For Ga2Tl2Se3S (P3m1), we search for the share of Ga replaced by Al that brings the density to 6.052 g/cm³. A result within 0.030 g/cm³ counts as a match. The method is PBE+D3(BJ), and the program is the unnamed code. Only the following settings are possible for the runs: 0, 33.3, 66.7, 83.3 and 100 %.

The first result, at 66.7 %, is 5.869 g/cm³. This is too low. One run does not show which way to go. So we make a second run at 100 %. It gives 5.691 g/cm³.

Fitting a straight line to the last two runs, we expect the target at about 32 %. We run at 33.3 %, as close as we can get. The result is 6.070 g/cm³. So the target of 6.052 g/cm³ is met within the tolerance. It took three runs.